Controlling the mean nearest-neighbour distance of NiCu2 (I4/mmm) with the share of Cu replaced by Ag

The question here is at which share of Cu replaced by Ag the mean nearest-neighbour distance of NiCu2 (I4/mmm) comes to 2.4925 Å, to within 0.0070 Å. Calculations with PBEsol in VASP are used to find it. Calculations can be run only at the settings 0, 25, 50, 75 and 100 %.

We begin at 50 %, which gives 2.5338 Å. This is too high, and a single run does not tell us which way to go, so we make a second run at 25 %. It gives 2.4949 Å. Since this falls within the tolerance, the search ends after two runs.